The density of 10 crystals of space group R3 is computed candidate by candidate at the MACE-MPA-0 level in MACE until a value of 6.862 g/cm³ within 0.200 g/cm³ is obtained.

The table below lists the previously known mean atomic mass of each candidate.

| candidate | mean atomic mass (u) |
|---|---|
| Si5Ge2PbC4 | 45.1 |
| MgSO | 24.1 |
| Rh3IrSb4Se4 | 108.7 |
| Sc2GaInSe6 | 74.8 |
| VAlNi2O6 | 29.1 |
| ScTi2BiO6 | 44.6 |
| Al3In3WO12 | 42.2 |
| Li2TaOsSe6 | 85.9 |
| CsNiP3O9 | 30.6 |
| GaIn3O6 | 51.0 |

Among crystals of space group R3, a higher density has mostly been found together with a higher mean atomic mass in earlier work. The selection is guided accordingly.

CsNiP3O9 is calculated first and gives 3.066 g/cm³. A higher mean atomic mass is sought next because the value is too low, and Li2TaOsSe6, with a mean atomic mass of 85.9 u, gives 6.918 g/cm³. The target of 6.862 g/cm³ is thus met by this crystal, and no further candidates were examined.